Here the density of ZnCd3Se2S2 (Pmm2) should come out at 7.34 g/cm³, within 0.10 g/cm³. The unknown is the share of Cd replaced by Hg. We search for it with PET-OMAD-S runs in UPET 0.3.1. Bear in mind that the runs are limited to 0, 33.3, 66.7, 83.3 and 100 %.

A first calculation at 0 % gives 5.22 g/cm³. Starting at an extreme setting gave a value that was too low. Only one direction is now open. The next run uses 66.7 % and returns 6.62 g/cm³. That step went the right way but not far enough. We go further, to 100 %. This gives 7.31 g/cm³. The result falls within the tolerance. No further runs are needed.